I search for the biaxial strain in the (001) plane at which the density of states near the Fermi level of IrRu3 (Pmm2) comes to 0.920 states/eV per atom, accepting a deviation of 0.006 states/eV per atom. Each run is a PBEsol calculation in FLEUR MaX-R8.1. The geometries come from a prior relaxation with PBE. I can only carry out calculations at 0, +1.5, +3 and +4.5 % and at no other setting.

A first run at 0 % yields 0.850 states/eV per atom. I began with the setting at the end of the range. The value there is too low, so the remaining candidates all lie on one side, and I continue with +1.5 %, which gives 0.879 states/eV per atom. From the last two points, a straight line gives roughly +3.6 %. The closest setting I can use is +3 %, and it gives 0.921 states/eV per atom. Answer: +3 %. The value there, 0.921 states/eV per atom, meets the target after three runs.